The question: at which share of Ca replaced by Pb does the maximum zone-centre vibration frequency of CaTe (rock salt) reach 174.5 cm⁻¹, within 4.0 cm⁻¹? Calculations with PBEsol in VASP 6.6.1 answer it. Only the settings 0, 25, 50, 75 and 100 % are open to us.

At 50 %, the first run yields 155.6 cm⁻¹.

The value lies below the target. One point does not fix the direction. So we try 100 % next, which gives 81.4 cm⁻¹.

The value moved away from the target. We switch to the other side, at 25 %, which gives 161.1 cm⁻¹.

Right direction, not yet far enough. The run at 0 % yields 172.1 cm⁻¹.

The target was 174.5 cm⁻¹. This result lies within the tolerance, so we stop after four runs.

Below, each run appears once, in the order in which it was made.

\begin{tabular}{lr}
\hline
share replaced (\%) & max. vibration at Γ (cm⁻¹) \\
\hline
50 & 155.6 \\
100 & 81.4 \\
25 & 161.1 \\
0 & 172.1 \\
\hline
\end{tabular}